Tuning the minimum direct gap of Pb2TeSeO6 (Pm) by strain along [010] under uniaxial stress

At what strain along [010] under uniaxial stress does Pb2TeSeO6 (Pm) have a minimum direct gap of 2.462 eV, to within 0.008 eV? I find out with calculations in CP2K 2026.2, using PBEsol. Only the settings -3, -2, -1 and 0 % are open to calculation.

Beginning with 0 %, I get 2.308 eV. The first run used a setting at one end of the available range, and its result was too low. Only the settings on one side of it are left, so I run -2 % next. It gives 2.435 eV. That moved toward the target without reaching it. I continue in the same direction to -3 % and get 2.468 eV. The result 2.468 eV at -3 % lies close enough to 2.462 eV, and I stop here, having made three runs.